## Estimated Vickers hardness across crystals that contain aluminium: locating a target value

The search covers 9 crystals that contain aluminium, looking for an estimated Vickers hardness of 5.4 GPa with a tolerance of 0.2 GPa. Each candidate is calculated separately with r2SCAN+D3(BJ)-ATM in the unnamed plane-wave code. Earlier calculations give the bulk modulus of each candidate, listed in the table below.

| candidate | structure | bulk modulus (GPa) |
|---|---|---|
| AlIn2N3 | Cm | 163 |
| Al3Sb2As | P3m1 | 62 |
| Al2InSbP2 | P3m1 | 71 |
| AlGaAsP | I2_12_12_1 | 84 |
| Al2SbAs | P3m1 | 65 |
| Al3AsP2 | P3m1 | 87 |
| Al2In2SbAsP2 | Pmm2 | 69 |
| Al3AsP2 | Imm2 | 88 |
| AlGaIn4N6 | Cm | 161 |

Within crystals that contain aluminium, those with a higher bulk modulus have mostly shown a higher estimated Vickers hardness in earlier results, and the selection follows this rule.

1. Al3AsP2 (P3m1) comes first and gives 7.5 GPa.
2. With the result above the target, the search moves to a lower bulk modulus and takes Al3Sb2As (62 GPa), which gives 5.3 GPa.

This is the crystal sought, and the search ends.